This memo sets out a search for the pressure giving ZrPbS (P4/nmm) a density of 8.67 g/cm³ within 0.01 g/cm³, using SevenNet-l3i5 calculations in SevenNet. Only the settings 0, 0.5, 1 and 1.5 GPa are available for calculation.

The initial run was made at 0 GPa and gave 8.60 g/cm³.

The result stands too low, and pressure raises the density. On that basis 0.5 GPa is chosen next and gives 8.67 g/cm³.

The value falls within tolerance, which concludes the search after two runs.